### Tuning the formation energy of Hg3SeS2 (Cm) through the share of Hg replaced by Zn

For Hg3SeS2 (Cm), the aim is a formation energy of -0.42 eV/atom, within 0.02 eV/atom, and the quantity to be varied is the share of Hg replaced by Zn. The calculations were carried out at the PBEsol level in the unnamed plane-wave code. Calculations are, however, available only at 0, 33.3, 50, 83.3 and 100 %, so the answer must be drawn from these settings alone.

At 50 %, the calculation yields -0.47 eV/atom. This is too low, and a single run does not show in which direction to proceed, so a second run is made at 100 %. It gives -0.77 eV/atom. The direction was wrong. A run at 33.3 %, on the opposite side, gives -0.38 eV/atom. The search ends without success. Settings 33.3 % and 50 % are adjacent and bracket the target of -0.42 eV/atom, yet both results fall outside the tolerance. Of these, 33.3 % comes closest, giving -0.38 eV/atom, and a straight line between the two results would meet the target at roughly 41 %.